Searching point defects in crystals that contain nitrogen for a target change in volume per atom

We seek, among 11 point defects in crystals that contain nitrogen, a crystal whose change in volume per atom equals -0.65 % to within 0.10 %. Each candidate is computed in turn with r2SCANh in the unnamed plane-wave code. For each candidate, the distance to the site's neighbours from earlier calculations is shown below.

| candidate | crystal structure | defect | mean distance to neighbours (Å) |
|---|---|---|---|
| Si2N2O | Cmc2_1 | W-doped, cell of 60 atoms | 1.94 |
| MgSiN2 | Pna2_1 | 12.5% Sb | 2.40 |
| InN | wurtzite | Na-doped, cell of 48 atoms | 2.35 |
| ScN | rock salt | Y-doped, cell of 54 atoms | 2.32 |
| AgBC4N4 | P-43m | P-doped, cell of 40 atoms | 1.53 |
| AlN | wurtzite | Br-doped, cell of 72 atoms | 2.45 |
| TaNO | C2/m | Bi-doped, cell of 48 atoms | 2.18 |
| Si3N4 | P6_3/m | 4.17% Nb | 1.97 |
| Al6C3N2 | R-3m | Ga-doped, cell of 44 atoms | 1.93 |
| Zn2PN3 | Cmc2_1 | 25% Sb | 1.95 |
| Ca2NiN2 | I4/mmm | O-doped, cell of 30 atoms | 1.86 |

For point defects in crystals that contain nitrogen, earlier results show that a larger distance to the site's neighbours mostly goes with a larger change in volume per atom. This trend guides the choice of the next candidate.

The first candidate, Ga-doped Al6C3N2, gives a change in volume per atom of 0.31 %. A smaller distance to the site's neighbours is needed, and O-doped Ca2NiN2 (1.86 Å) is calculated next, returning -0.65 %. With this, the crystal sought is found after two runs.